We have 12 crystals that contain scandium and want the one with a density of 5.62 g/cm³, allowing 0.10 g/cm³. The density is calculated with HSEsol in the unnamed code for one candidate at a time.

For every candidate, the mean atomic mass is known in advance. Here are the values:

```json
[
  {"candidate": "Ba2ScRuO6", "structure": "Fm-3m", "mean atomic mass (u)": 51.7},
  {"candidate": "ScBiS2", "structure": "C2/c", "mean atomic mass (u)": 79.5},
  {"candidate": "Sc2BiSbS4", "structure": "C2", "mean atomic mass (u)": 68.6},
  {"candidate": "MgScZn2", "structure": "Heusler", "mean atomic mass (u)": 50.0},
  {"candidate": "MgScCu2", "structure": "Heusler", "mean atomic mass (u)": 49.1},
  {"candidate": "Sr2ScRuO6", "structure": "Fm-3m", "mean atomic mass (u)": 41.7},
  {"candidate": "Sc2AlSi2", "structure": "Immm", "mean atomic mass (u)": 34.6},
  {"candidate": "MgScAu2", "structure": "Heusler", "mean atomic mass (u)": 115.8},
  {"candidate": "Ca2ScRuO6", "structure": "Fm-3m", "mean atomic mass (u)": 32.2},
  {"candidate": "ScSbS2", "structure": "C2/c", "mean atomic mass (u)": 57.7},
  {"candidate": "MgScAg2", "structure": "Heusler", "mean atomic mass (u)": 71.3},
  {"candidate": "Sc2GaC", "structure": "P6_3/mmc", "mean atomic mass (u)": 42.9}
]
```

We pick candidates with one trend in mind. In earlier results for crystals that contain scandium, a higher mean atomic mass mostly came with a higher density.

The first candidate is Sc2BiSbS4, and its density comes out as 4.86 g/cm³. Too low. Next is ScBiS2, whose mean atomic mass is higher, at 79.5 u. Its result is 5.52 g/cm³. That is close enough to the target of 5.62 g/cm³, so the search ends with this crystal after two runs.